The aim is to find, among 12 crystals of three elements, one whose effective hole mass comes to 1.969 mₑ, within 0.100 mₑ. I ran SCAN in VASP for one candidate at a time. All structures come from an earlier relaxation with PBEsol, and I used them as they were.

For reference, this table shows the band gap of each candidate from earlier calculations.

```
candidate         structure  band gap (eV)
SiGeO4                 P6_3            5.0
TiGe2O6                  C2            4.5
YBO3       cubic perovskite            3.4
InBN2                  P3m1            1.0
Cd4Te3Se              P-43m            0.9
ZrTiO4               P2_1/m            3.5
Lu3InN4              P4/mmm            0.9
SiSnSe4                  C2            1.3
Ga2CdTe4                I-4            1.4
Sr2Nb2O7             Cmc2_1            3.1
TiMnO3                  R-3            1.7
Pb4Se3S                Imma            0.4
```

Earlier results show that, among crystals of three elements, a larger band gap mostly goes with a larger effective hole mass. This guided which candidate I tried next. The search began with SiSnSe4, which gave an effective hole mass of 1.036 mₑ. The value lies below the target, so I went on to Sr2Nb2O7, whose band gap is larger (3.1 eV). It gave 1.917 mₑ. With this result within the tolerance, the search is over after two runs, and this is the crystal I was after.